The density of In3SbAsN (P3m1) depends on the pressure. Using SevenNet-l3i5 in SevenNet 0.13.0, we search for the setting that brings it to 5.91 g/cm³, within 0.01 g/cm³. Each run must use one of the following settings: 0, 0.5, 1 and 1.5 GPa.

At 0 GPa, the calculation yields 5.80 g/cm³.

The value obtained so far is too low. Since pressure raises the density, the next run uses 0.5 GPa, which gives 5.86 g/cm³.

A linear estimate from the last two runs places the target near 0.92 GPa. We therefore run at 1 GPa, the closest setting available, and obtain 5.91 g/cm³.

This result lies within the tolerance of the target, and the search ends here.